We ask at which pressure the mean nearest-neighbour distance of CrReS6 (P4/m) reaches 2.1308 Å, within 0.0050 Å, and answer this with PBEsol calculations in the unnamed code. No settings other than 0, 5, 10 and 20 GPa were considered in the runs.

The first run, at 20 GPa, gives 2.0709 Å. The current value is too low, and the physics offers a clear guide here: pressure usually brings the atoms closer together. Following this, the search turns to 5 GPa, where the value is 2.1341 Å.

The target is reached at 5 GPa, where the value is 2.1341 Å. Interpolated between the runs, the setting for exactly 2.1308 Å is about 5.78 GPa.